Calculations with PET-OMAD-S in UPET 0.3.1, made for one candidate at a time, are to find which of 13 crystals of space group Pmmm has a maximum zone-centre phonon frequency without LO shift of 911.30 cm⁻¹, within 30.00 cm⁻¹. For all candidates, the mean atomic mass is known beforehand. It is listed below.

```
candidate   mean atomic mass (u)
MoSnO4F2                    39.6
LiGaS2                      35.2
CoCuAgSn                    87.3
YTaB4                       52.2
ZrTi3Si4                    43.4
Ti2TaNbSi4                  60.2
Cd3Ni3Au2                  113.4
Nb3Al5                      51.7
Pb4Se3S                    137.2
YNbB4                       37.5
YVB4                        30.5
AgIrRu2                    125.6
Zr3HfSi4                    70.6
```

Previous results for crystals of space group Pmmm show mean atomic mass and maximum zone-centre phonon frequency without LO shift mostly moving in opposite directions, those with a higher mean atomic mass having a lower maximum zone-centre phonon frequency without LO shift. This guides the selection.

The first candidate is YNbB4, whose maximum zone-centre phonon frequency without LO shift comes out as 815.48 cm⁻¹.

The result is too low. The next candidate therefore has a lower mean atomic mass: YVB4, at 30.5 u, which gives 934.15 cm⁻¹.

This crystal is therefore the one sought, and the search ends.